**Selecting among crystals of space group Pm that contain tellurium by minimum direct gap**

Among 9 crystals of space group Pm that contain tellurium, the one with a minimum direct gap of 0.313 eV, within 0.070 eV, was sought by calculating one candidate after another with PBEsol in the unnamed code.

Previous calculations supply the formation energy for all candidates, listed in the table that follows.

```
candidate  formation energy (eV/atom)
Zn4Te3Se                      -0.4478
Cd4Te3Se                      -0.4173
Ge5SnTe6                      -0.1199
Cd4TeSe2S                     -0.5246
Mg4TeS3                       -1.2551
Bi4Te3Se3                     -0.2538
Zn4TeSe2S                     -0.6113
Mg4Te3Se                      -0.9136
Mg4TeSe2S                     -1.1555
```

The choice of candidates was guided by a trend seen earlier for crystals of space group Pm that contain tellurium: where the formation energy is higher, the minimum direct gap is mostly smaller.

The search begins with Cd4Te3Se, which gives a minimum direct gap of 0.420 eV. Being too high, the result leads to Bi4Te3Se3, a candidate with a higher formation energy of -0.2538 eV/atom. Its calculation gives 0.700 eV. With Bi4Te3Se3, the value moves away from the target rather than toward it, so the formation energy cannot be the whole story. The search therefore continues. Since the result lies above the target, the next candidate has a higher formation energy. It is Ge5SnTe6, at -0.1199 eV/atom, and it gives 0.273 eV. This crystal meets the target within the tolerance and ends the search.